Calculations with r2SCAN, performed in the unnamed code, are used to find the share of Ru replaced by Ir at which Ru (hcp) has a maximum zone-centre vibration frequency of 212.2 cm⁻¹, allowing a deviation of 5.0 cm⁻¹. Calculations are available only at the settings 0, 25, 50, 75 and 100 %.

The first run, at 25 %, gives 249.9 cm⁻¹.

The first result exceeds the target. To learn which way the value changes, a second run is made at 50 %, and it yields 235.9 cm⁻¹.

A linear estimate from the last two results places the target near 92 %. The closest setting that can be used is 100 %, and it yields 197.5 cm⁻¹.

From the last two runs, a linear estimate puts the target at roughly 81 %. At 75 %, the nearest setting available, the result is 221.4 cm⁻¹.

Between the neighbouring settings 75 % and 100 %, the result passes the target of 212.2 cm⁻¹, but neither setting gives a value within the tolerance. The closest result, 221.4 cm⁻¹, belongs to 75 %. A linear estimate between the two puts the target at about 85 %.